For CuPSe (Pnma), we need the share of Cu replaced by Ag at which its density comes to 5.152 g/cm³ within 0.020 g/cm³. We find it with r2SCAN runs in VASP 6.6.1. The available settings are 0, 25, 50, 75 and 100 %, and runs are limited to these.

We start at 75 % and obtain 5.241 g/cm³. The value is above the target. With only one point, the direction is unclear, so we try 50 % and get 5.147 g/cm³.

The target of 5.152 g/cm³ is thus met within the tolerance after two runs. Between the runs, an interpolation puts exactly 5.152 g/cm³ at about 51.3 %.